### Tuning the volume per atom of CsMgCl3 (P6_3/mmc) by biaxial strain in the (0001) plane

Calculations (PBE, GPAW 26.7.0) are used to find at which biaxial strain in the (0001) plane the volume per atom of CsMgCl3 (P6_3/mmc) equals 29.111 Å³, to within 0.100 Å³. Only the settings -4.5, -3, -1.5 and 0 % are available for calculation.

Run 1, at −3 %: 28.342 Å³. The value so far is too low. Since stretching a crystal usually gives it more volume, the next setting was taken on the side this indicates: 0 %, which gave 29.965 Å³. By a straight line through the two latest results, the target lies at about −1.6 %. The run at −1.5 %, nearest to it, gives 29.144 Å³. This falls within the tolerance, so no further settings were tried.